We have 12 crystals that contain zinc and want the one whose elastic constant C11 is 210 GPa, give or take 6 GPa. Each candidate is calculated separately with CHGNet 0.3.0 in the chgnet package. Earlier calculations give the following mean nearest-neighbour distances for the candidates:

```
candidate     structure  mean nearest-neighbour distance (Å)
ZnSnPF           P4/mmm                               2.3652
ZnSe           wurtzite                               2.4849
ZrZn          CsCl type                               2.8893
ZnAg          CsCl type                               2.7577
HfZn2       cubic Laves                               2.7511
ZnO           rock salt                               2.1654
ZnAg3        Cu3Au type                               2.8977
LuZn          CsCl type                               3.0327
LiZnAs     half-Heusler                               2.5884
YZn           CsCl type                               3.1068
LiZnN      half-Heusler                               2.1327
Mg3ZnO4           Pm-3m                               2.1382
```

For crystals that contain zinc, previous results suggest that the mean nearest-neighbour distance and the elastic constant C11 tend to move in opposite directions. So a candidate with a larger mean nearest-neighbour distance is likely to have a lower elastic constant C11. The calculation for HfZn2, the first candidate, gives 107 GPa. That is too low, so the next candidate should have a smaller mean nearest-neighbour distance: LiZnN, with 2.1327 Å. It gives 208 GPa. So this crystal is the one, found after two runs.